Finding the pressure at which Sn3Se4S2 (R3) has the desired minimum direct gap

At what pressure does the minimum direct gap of Sn3Se4S2 (R3) reach 1.31 eV, within 0.01 eV? This is determined by calculations with GLLB-SC in GPAW 26.7.0. The crystal structures had been relaxed beforehand with a different method, PBE+D3(BJ). Only the settings 0, 0.5, 1, 1.5 and 2 GPa are available for runs.

The initial run at 0 GPa gives a value of 1.56 eV. Since the first run was made at an extreme setting and returned a value that was too high, the search can continue in one direction only. The next run used 1 GPa and gave 1.42 eV. Drawing a straight line through the last two results places the target at about 1.79 GPa. The run is made at 2 GPa, the nearest setting, and gives 1.31 eV. This is within the tolerance, and the search ends here.